### Searching crystals that contain cadmium for a target elastic constant C33

The task is to find which of 10 crystals that contain cadmium has an elastic constant C33 of 63.4 GPa, to within 4.0 GPa. We work through the candidates one by one. The calculations use r2SCAN in VASP 6.6.1.

Earlier calculations give the volume per atom for each candidate. They are listed in the table below.

| candidate | volume per atom (Å³) |
|---|---|
| CdAs2O6 (P-31m) | 11.1 |
| AlCdPS (R3m) | 22.5 |
| AlCd2AgS4 (I-42m) | 23.3 |
| MgBeCd2Te4 (P3m1) | 31.7 |
| Cd4Te3Se (P-4m2) | 33.7 |
| CdCuAgSiSe4 (I-4) | 24.0 |
| AlCd2AgTe4 (I-42m) | 32.9 |
| AlCd2AgSe4 (I-42m) | 26.7 |
| MgCdSe2 (P-3m1) | 21.9 |
| Cd2SeS (I-42d) | 27.1 |

Earlier results for crystals that contain cadmium show a trend. Those with a larger volume per atom mostly have a lower elastic constant C33. I used this to choose the next candidate.

We start with CdCuAgSiSe4. The result is 72.2 GPa.

That value is too high. We move to a larger volume per atom and take AlCd2AgSe4, whose volume per atom is 26.7 Å³. The result is 65.1 GPa.

This is within the tolerance. So this crystal is the one, found after two runs.